The question is which of 8 crystals that contain mercury has a density of states near the Fermi level of 0.06 states/eV per atom, within 0.01 states/eV per atom. The density of states near the Fermi level is calculated for one candidate at a time with PBE+SOC in SIESTA. The crystal structures were relaxed beforehand with PBE. The mean atomic mass is already known for every candidate and is listed below.

```
candidate           mean atomic mass (u)
K2HgSnCl6 (P4/mmm)                  61.0
Hg2BiBr (P3m1)                     172.5
Hg2SbBr (P3m1)                     150.7
Sr3Hg3As2P (P-6)                   116.2
Ca3Hg3As2P (P-6)                   100.3
Hg2PBr (P3m1)                      128.0
Ba3Hg3As2P (P-6)                   132.7
Ag3Hg3Sn2 (Pmm2)                   145.3
```

In earlier results for crystals that contain mercury, those with a higher mean atomic mass have mostly had a higher density of states near the Fermi level as well, and this guides the choice here.

1. Hg2PBr was calculated first and gives a density of states near the Fermi level of 0.26 states/eV per atom.
2. As the result lies above the target, the search continues with K2HgSnCl6, where the mean atomic mass is lower at 61.0 u, and obtains 0.06 states/eV per atom.

This is the crystal we were looking for, so the search stops here.